Effect of biaxial strain in the (0001) plane on the band gap of WMoS4 (P-6m2)

At which biaxial strain in the (0001) plane does the band gap of WMoS4 (P-6m2) reach 1.242 eV, within 0.010 eV? Calculations with G0W0@PBE in ABINIT answer this. The crystal structures were relaxed with PBE+D3(BJ) before these calculations. Values are available at -2, -1, 0, +1 and +2 %. Other settings have no entries.

At 0 %, the first run gives 1.295 eV. Too high. A single run gives no direction, so we try −1 %. The result is 1.314 eV. A straight line through the last two runs reaches the target at about +2.8 %. The nearest available setting is +2 %. It gives 1.066 eV. The target lies between the results at 0 % and +2 %. So the next run is at +1 %, between them. It gives 1.245 eV. The result is within the tolerance, so no further run is needed. By interpolation between the runs, the value 1.242 eV lies at about +1.02 %.